**HfTiPb2O6 (P4/mmm): adjusting pressure to reach a chosen change in volume per atom**

At which pressure does HfTiPb2O6 (P4/mmm) have a change in volume per atom of -8.38 %, within 0.30 %? We answer this question with PBEsol calculations in VASP 6.6.1. Only the settings 5, 10, 15 and 20 GPa are open to us for calculations.

We begin with a run at 15 GPa, which gives -6.77 %. Because the result is too high and one run gives no direction, we add a run at 20 GPa, which yields -8.56 %. This lies within the tolerance of the target, so the search ends after two runs.